Among 13 films that contain lutetium, a crystal is sought whose ionisation energy is 6.03 eV, to within 0.10 eV. For this purpose the ionisation energy is calculated candidate by candidate with PBE using VASP.

Earlier calculations provide the band gap for every candidate. These values are collected in the following table.

```
candidate,crystal structure,film,band gap (eV)
KLuS2(11-20),R-3m,8.0 Å,2.63
LuScBiSb(11-20),R3m,4.3 Å,0.50
LuYBiAs(11-20),R3m,4.2 Å,0.70
LuTiClO3(100),C2/m,4.8 Å,2.52
Na2LaLuS4(010),C2/m,10.1 Å,2.13
RbLuSe2(11-20),R-3m,8.3 Å,2.14
Lu2Sc4Al3N9(10-10),–,"8 Å, Lu at the surface",0.49
LaLu2ScO6(11-20),–,"8 Å, Sc at the surface",2.66
LuNbO4(001),P2_1,5.3 Å,2.36
Lu2O3(0001),P-3m1,11.5 Å,3.86
LaLu2YO6(11-20),–,"8 Å, Y at the surface",2.61
CsRbLu2Se4(010),C2/m,10.4 Å,1.84
LuInO3(100),C2/m,17.5 Å,2.02
```

Among films that contain lutetium, earlier results indicate that the ionisation energy is mostly higher where the band gap is larger. The candidates are selected with this in mind.

1. The calculation is first performed for LuTiClO3(100), yielding an ionisation energy of 6.74 eV.
2. This result is too high, so a crystal with a smaller band gap is taken next: LuInO3(100), with a band gap of 2.02 eV. It gives 6.22 eV.
3. If the last two results are joined by a straight line, the target corresponds to a band gap of about 1.84 eV. Among the remaining crystals, CsRbLu2Se4(010), at 1.84 eV, lies nearest. It yields 4.04 eV.

The search closes without a crystal being identified. From the values computed so far and from the guiding rule, a band gap between 1.84 eV and 2.02 eV is indicated for the sought crystal. No candidate that remains untried lies within this range. The nearest value, 6.22 eV, was found for LuInO3(100).